Looking for the biaxial strain in the (001) plane that gives MnGaFe2 (Heusler) a mean nearest-neighbour distance of 2.4415 Å (within 0.0010 Å). Using PBEsol in VASP. We can compute at 0, +0.75, +1.5 and +2.25 % and at no other settings.

First run at +2.25 %: 2.4488 Å. The result is too high. From physics, stretching a crystal usually moves its atoms apart. So the search goes to +0.75 %. It gives 2.4350 Å. By a straight line through the last two points, the target lies at about +1.46 %. The run at +1.5 %, the closest setting available, gives 2.4417 Å. Close enough to 2.4415 Å. Search done after three runs.